Among 8 crystals of space group Pm-3m that contain fluorine, we look for one whose band gap is 12.9 eV, allowing 0.3 eV. Each candidate's band gap is calculated in turn using GLLB-SC in GPAW. The geometries were taken from an earlier relaxation with PBEsol, a method different from the one used here.

The mean atomic mass is already known for every candidate and is listed below:

| candidate | mean atomic mass (u) |
|---|---|
| CdPb3F8 | 73.8 |
| Cd3PbF8 | 58.0 |
| Li4Cl3F | 19.1 |
| Sr3CaF8 | 37.9 |
| Ba3CdF8 | 56.4 |
| Ba3SrF8 | 54.3 |
| BaSr3F8 | 46.0 |
| HgPb3F8 | 81.2 |

Within crystals of space group Pm-3m that contain fluorine, those with a higher mean atomic mass have in earlier results mostly shown a smaller band gap, so the mean atomic mass serves as a guide when choosing among the candidates.

Beginning with CdPb3F8, we find a band gap of 6.8 eV. The result is too low, so we pick Sr3CaF8, which has a lower mean atomic mass of 37.9 u. Its calculation gives 12.8 eV. This is the crystal we were looking for, so the search ends here after two runs.